### Searching films with (10-10) faces for a chosen electron affinity

Which of 10 films with (10-10) faces has an electron affinity of 2.148 eV, within 0.100 eV? To find out, we calculate the electron affinity with PBE in the unnamed code, one candidate at a time. The table below collects the band gap of each candidate, taken from earlier calculations.

```
candidate             crystal structure              film  band gap (eV)
Al3In3Sb2AsP3(10-10)               P31m            12.6 Å            0.7
In6SbAs2P3(10-10)                  P31m            19.5 Å            0.4
Mg2Zn3SnSe3S3(10-10)               P31m            12.1 Å            1.5
ZnS(10-10)                       P6_3mc            13.3 Å            1.8
GeC(10-10)                     wurtzite  14.1 Å, H-capped            2.5
MgTe(10-10)                   NiAs type            14.7 Å            1.3
InN(10-10)                     wurtzite             6.2 Å            0.6
HgTe(10-10)                      P3_221             9.6 Å            0.7
CdS(10-10)                     wurtzite            18.1 Å            1.3
Cs2BrCl(10-10)                     R-3m             4.4 Å            3.3
```

Earlier results for films with (10-10) faces offer a useful guide: those with a larger band gap mostly have a smaller electron affinity.

We start with HgTe(10-10), which comes out at 4.096 eV.

The value lies above the target. A crystal with a larger band gap should help, so GeC(10-10) (2.5 eV) is next, giving 1.836 eV.

The value lies below the target. A crystal with a smaller band gap should help, so ZnS(10-10) (1.8 eV) is next, giving 3.986 eV.

After three runs, the search comes up empty. Going by the results so far and the rule that guided the search, the crystal we want should have a band gap between 1.8 eV and 2.5 eV, yet none of the remaining candidates falls in that window. The closest result was that of GeC(10-10), at 1.836 eV.